Calculations with PBE, performed in VASP for one candidate at a time, are used to find which of 13 crystals of space group F222 has a formation energy of -1.7671 eV/atom to within 0.0600 eV/atom. Earlier calculations provide the mean nearest-neighbour distance for every candidate, as given in the following table.

```
candidate   mean nearest-neighbour distance (Å)
TiNbSi2Ge2                                 2.59
TiNbAl4                                    2.75
TiPdSi                                     2.61
VMoSi2Ge2                                  2.53
HfCoNiSi2                                  2.37
K4NbVAg2S8                                 2.55
TiNbGe4                                    2.65
Cd2NiAuPb2                                 2.88
ZrWSi4                                     2.56
SiCO4                                      1.46
NbMoSi2Ge2                                 2.58
Na4VAlO6                                   2.02
TiAl4Mo                                    2.69
```

Since earlier results for crystals of space group F222 show a higher formation energy mostly where the mean nearest-neighbour distance is larger, the candidates are chosen with this in view.

The first candidate is NbMoSi2Ge2, with a calculated formation energy of -0.2844 eV/atom. Since the result is too high, the search moves to a smaller mean nearest-neighbour distance. The candidate SiCO4, whose mean nearest-neighbour distance is 1.46 Å, gives -1.7252 eV/atom. The search among the crystals is therefore complete, with this crystal meeting the target of -1.7671 eV/atom.